Using PBEsol in VASP, I calculate the longitudinal speed of sound of one candidate at a time, looking among 15 crystals of space group F-43m for a value of 6.8 km/s within 0.2 km/s. For each candidate, the mean nearest-neighbour distance is already known from earlier calculations:

```
candidate   mean nearest-neighbour distance (Å)
TiAlRuW                                   2.678
MgAl4CdO8                                 1.944
TiSiO4                                    1.655
CsRbSnCl6                                 2.708
MgGa4CdO8                                 2.009
ZrTaV4                                    2.674
Mg4ZrSnO8                                 2.006
HfSiO4                                    1.677
MgSc4ZnSe8                                2.548
TaIrWMo                                   2.729
LiMgRhSn                                  2.748
SiGeO4                                    1.628
ZrSiO4                                    1.682
TaNbW2                                    2.776
CsRbNaYCl6                                2.840
```

Guide for the choice: in earlier results for crystals of space group F-43m, crystals with a larger mean nearest-neighbour distance have mostly had a lower longitudinal speed of sound.

The first candidate is SiGeO4, and its longitudinal speed of sound comes out as 8.8 km/s. Above the target, so the next candidate should have a larger mean nearest-neighbour distance. MgGa4CdO8, at 2.009 Å, gives 6.7 km/s. That puts it within the tolerance of the target, so this is the crystal sought, found after two runs.